**Which of the crystals that contain molybdenum has the wanted formation energy**

Which of these 13 crystals that contain molybdenum has a formation energy of -0.77 eV/atom, within 0.02 eV/atom? The formation energy is calculated with PBE+D3(BJ) in VASP, one candidate at a time.

Earlier calculations already give the volume per atom for every candidate, as listed here.

| candidate | structure | volume per atom (Å³) |
|---|---|---|
| Mo4Te3SeS4 | Cm | 20.113 |
| TiMo3S8 | Imm2 | 17.383 |
| ZrMo3Te5Se3 | Pm | 23.211 |
| TaW2MoSe8 | Pmm2 | 20.128 |
| MoSeS | C2/m | 18.574 |
| TiMo3Te4Se4 | P3m1 | 22.143 |
| ReMo3S8 | Imm2 | 17.155 |
| NbMo3Se4S4 | P3m1 | 18.846 |
| MoS2 | P6_3/mmc | 17.265 |
| Mo4Se3S5 | Pm | 18.185 |
| ReMo3Se3S5 | Cm | 18.009 |
| ReW2MoS8 | Cm | 17.256 |
| Mo4Se7S | Cm | 19.434 |

Among crystals that contain molybdenum, a larger volume per atom has mostly gone with a higher formation energy in earlier results. That is a useful guide for picking the next candidate. The first candidate is MoS2, and its formation energy comes out as -1.01 eV/atom. That is too low, so the next candidate has a larger volume per atom: TaW2MoSe8, with 20.128 Å³. It gives -0.64 eV/atom. A linear estimate based on the last two results gives a volume per atom of about 19.122 Å³. Since NbMo3Se4S4 is nearest among those left, at 18.846 Å³, it is calculated next and gives -0.87 eV/atom. Drawing a straight line through the two latest results, the target should lie near a volume per atom of 19.403 Å³. The closest remaining candidate is Mo4Se7S (19.434 Å³), which yields -0.72 eV/atom. After four runs, the search ends without a match. The results so far and the rule that guided the search point to a volume per atom between 18.846 Å³ and 19.434 Å³, but none of the untried candidates falls in that range. The closest result was that of Mo4Se7S, at -0.72 eV/atom.